Using PBE in VASP, I searched for the biaxial strain in the (0001) plane at which the calculated density of states near the Fermi level of CrCuAsI (R3m) equals 0.269 states/eV per atom to within 0.005 states/eV per atom. Calculations can be carried out only at the following settings: 0, +1, +2 and +3 %.

My first run used 0 % and gave a value of 0.193 states/eV per atom. My first run, at an end of the range of settings, fell short of the target. With every remaining setting on one side of it, I continued with +1 % and obtained 0.230 states/eV per atom. A linear estimate from the last two runs places the target near +2.1 %. I therefore ran at +2 %, the closest setting available, and obtained 0.266 states/eV per atom. The result agrees with the target within the tolerance, and the search was complete after three runs.